Which of 11 crystals of space group P-42m reaches a formation energy of −0.215 eV/atom within 0.030 eV/atom? I address this with r2SCAN calculations in the unnamed plane-wave code, one candidate after another. Below, the candidates are listed with their mean atomic mass, which is already known.

```json
[
  {"candidate": "ScAlIn2N4", "mean atomic mass (u)": 45},
  {"candidate": "YAl2InN4", "mean atomic mass (u)": 39},
  {"candidate": "Al2CdTe4", "mean atomic mass (u)": 97},
  {"candidate": "Li6WSnS8", "mean atomic mass (u)": 38},
  {"candidate": "LiTaCu2S4", "mean atomic mass (u)": 55},
  {"candidate": "CaAl2Te4", "mean atomic mass (u)": 86},
  {"candidate": "InAuO", "mean atomic mass (u)": 109},
  {"candidate": "Al2HgS4", "mean atomic mass (u)": 55},
  {"candidate": "MgZn2As2P4", "mean atomic mass (u)": 48},
  {"candidate": "ZrCoAs", "mean atomic mass (u)": 75},
  {"candidate": "In2HgS4", "mean atomic mass (u)": 80}
]
```

I guide the selection by a trend seen in earlier results for crystals of space group P-42m: a higher mean atomic mass mostly comes with a higher formation energy.

I begin with Li6WSnS8 and find a formation energy of −1.008 eV/atom. Since the value is too low, the next candidate should have a higher mean atomic mass. I take Al2CdTe4 (97 u), which yields −0.568 eV/atom. The value lies below the target, so I select InAuO, with a higher mean atomic mass of 109 u. I find −0.231 eV/atom. I therefore take this crystal as the one I was looking for, since its result meets the target within the tolerance. In total I made three runs.